Finding the share of La replaced by Y that gives LaScO3 (Pnma) a chosen band gap

For LaScO3 (Pnma), we search for the share of La replaced by Y that gives a band gap of 4.29 eV within 0.01 eV. The calculations use LDA in CP2K 2026.2. For the structures, we rely on a prior relaxation with PBEsol. Only the settings 0, 25, 50, 75 and 100 % are open to calculation.

We start at 0 % and obtain 4.07 eV.

A first result below the target at the outermost setting leaves only one direction open. The search therefore turns to 25 % and finds 4.13 eV.

A straight line through the two latest results crosses the target near 92 %. We therefore calculate at 100 %, the nearest setting, and get 4.41 eV.

Drawing a straight line through the last two results, we expect the target at about 68 %. The nearest setting, 75 %, yields 4.29 eV.

With this value inside the tolerance, no further run is needed.